To determine at which biaxial strain in the (001) plane the band gap of GaAlAs2 (Cm) comes to 0.647 eV (within 0.010 eV), we performed a series of LDA calculations with CP2K 2026.2. Structural relaxation preceded these calculations and was done with r2SCAN. Runs can be carried out only at -1, 0, +1 and +2 %, with no intermediate settings.

At 0 %, the initial run returns 0.768 eV. This is too high, and since a single run does not show which direction to take, a second run was made at -1 %, giving 0.804 eV. The value moved away from the target. Going in the opposite direction, to +1 %, gives 0.652 eV. With this result inside the tolerance, the search stops, having taken three runs in total.